We calculate the volume per atom of 9 crystals of space group Amm2 one after the other with PBEsol in the unnamed code, until a value lies within 0.500 Å³ of 22.383 Å³. Known values of mean atomic mass for all candidates:

```
candidate	mean atomic mass (u)
TiTaSi4	56.86
Ti3VMn4B4	38.13
HfTa2Nb3N6	75.26
Al2Ga2As3P	56.14
Ta2WN3	97.96
La2AuPt3Sn4	153.49
Ge3SnPb3C	121.28
KScTi2O6	27.58
Ta2NbP3	91.29
```

Earlier results for crystals of space group Amm2 show that those with a higher mean atomic mass mostly have a larger volume per atom. This guides the choice of candidates. The search begins with Ta2WN3, which gives 10.424 Å³. Since the value is below the target, the next candidate has a higher mean atomic mass: La2AuPt3Sn4 at 153.49 u, giving 22.745 Å³. With this result the crystal in question is found, after two runs.